Let's find which of 9 yttrium-doped crystals that contain tin reaches a change in volume per atom of 0.9 %, within 0.2 %. The change in volume per atom of each candidate comes from MACE-MPA-0 in MACE 0.3.16, one at a time. Earlier calculations give us the distance to the site's neighbours for each candidate. They are collected here:

| candidate | crystal structure | defect | mean distance to neighbours (Å) |
|---|---|---|---|
| Hf2SiSnO8 | I-4m2 | Y-doped, cell of 24 atoms | 2.1958 |
| Cu2ZnSnSe4 | I-42m | Y-doped, cell of 32 atoms | 2.7129 |
| Zr3Sn | Pm-3n | Y-doped, cell of 32 atoms | 3.2889 |
| Ba3Hf2SnO9 | P4/mmm | Y-doped, cell of 30 atoms | 2.8594 |
| HfSnO4 | Cmmm | Y-doped, cell of 24 atoms | 2.2462 |
| La3Ag4Sn4 | Immm | Y-doped, cell of 33 atoms | 3.2840 |
| Cu2ZnSnS4 | I-4 | Y-doped, cell of 32 atoms | 2.5934 |
| CaSc2SnO6 | R3 | Y-doped, cell of 40 atoms | 2.2743 |
| BaSrCa2Sn2 | Pmn2_1 | Y-doped, cell of 24 atoms | 3.1592 |

We can lean on what is known for yttrium-doped crystals that contain tin. There, those with a larger distance to the site's neighbours have mostly shown a smaller change in volume per atom, and this guides the choice.

We start with Y-doped Cu2ZnSnSe4, and its change in volume per atom comes out at 0.6 %.

The result is below the target, so we pick a crystal with a smaller distance to the site's neighbours, namely Y-doped Cu2ZnSnS4 at 2.5934 Å, and get 1.0 %.

So the answer is Y-doped Cu2ZnSnS4, with 1.0 %. It took two runs to get there.